For Na4SnS4 (P-42_1c), we searched for the thickness of a film with (001) faces at which the band gap equals 2.105 eV to within 0.006 eV, using PBE as implemented in SIESTA 5.4.2. The setting can take only the values 3.5, 7, 10.5 and 14 Å, and no other values were available for the calculations.

Starting at 14 Å, we obtain 2.057 eV.

Because the first run was made at an extreme setting and its value came out too low, the search can move in one direction only. With 10.5 Å, the result is 2.104 eV.

This value is close enough to the target of 2.105 eV, and no further runs are needed.